Reaching a chosen volume per atom in KNbO3 (R3m) by adjusting strain along [0001] under uniaxial stress

At which strain along [0001] under uniaxial stress does the volume per atom of KNbO3 (R3m) reach 13.310 Å³, within 0.020 Å³? To answer this, calculations with PBE in VASP are run at several settings. The settings available for the runs are limited to -2, -1, 0, +1 and +2 %.

A first calculation at 0 % returns 13.405 Å³. The result up to this point is too high. It is known that stretching a crystal usually gives it more volume, so the setting has to be shifted accordingly, and with −2 % the calculation gives 13.232 Å³. A linear estimate from the last two runs places the target at roughly −1.1 %, so the next run is at the nearest available setting, −1 %. It gives 13.316 Å³. Since this is within the tolerance, no further runs are needed, and the search ends after three runs.